Among 8 crystals of space group I4/mmm, a crystal with a density of states near the Fermi level of 0.935 states/eV per atom, within 0.040 states/eV per atom, was sought. The density of states near the Fermi level was calculated for one candidate at a time with rev-vdW-DF2 in CP2K 2026.2. All crystal structures were relaxed beforehand with PBE.

The candidates and their known values of mean atomic mass are given in the table below.

| candidate | mean atomic mass (u) |
|---|---|
| Pd2Pt | 136 |
| YScPb | 114 |
| LaCu2Ge2 | 82 |
| Hf3BC2 | 95 |
| Hf3CN2 | 96 |
| Zr2HfN3 | 67 |
| Zr2Au | 126 |
| TiPt8 | 179 |

Among crystals of space group I4/mmm, a higher mean atomic mass has mostly gone with a higher density of states near the Fermi level in earlier results, and the selection was made accordingly.

For Hf3BC2, the first candidate, the calculated density of states near the Fermi level is 0.272 states/eV per atom.

To raise the result, a candidate with a higher mean atomic mass was selected: Zr2Au, with 126 u. It gives 0.533 states/eV per atom.

A straight line through the last two results puts the target at a mean atomic mass of about 174 u. Of the remaining candidates, TiPt8 (179 u) comes nearest and gives 0.955 states/eV per atom.

This crystal meets the criterion, and the search stops here.